## Finding a crystal with a set refractive index among crystals of two elements

I searched 10 crystals of two elements for one with a refractive index of 2.7, allowing 0.1 either way. The refractive index of each candidate came from a separate PBE+D3(BJ) calculation in VASP.

Here is the minimum direct gap of each candidate, taken from earlier calculations:

```
candidate	structure	minimum direct gap (eV)
AlN	wurtzite	4.2
MgCl2	R-3m	5.6
PI3	R-3	2.0
ZrS2	CdI2 type	1.4
WSe2	R3m	1.7
LiBr	rock salt	5.2
SeS2	C2	1.6
TaF5	I4/m	5.0
BeBr2	Ibam	5.5
AsI3	R-3	2.0
```

Among crystals of two elements, a larger minimum direct gap has mostly gone with a lower refractive index in earlier results. I used that to guide the choice.

For the first run I took AlN, and the result is 2.1. This is less than the target, which points toward a smaller minimum direct gap. PI3, with 2.0 eV, gives 2.7. This is close enough to the target of 2.7, so the search ends here, after two runs.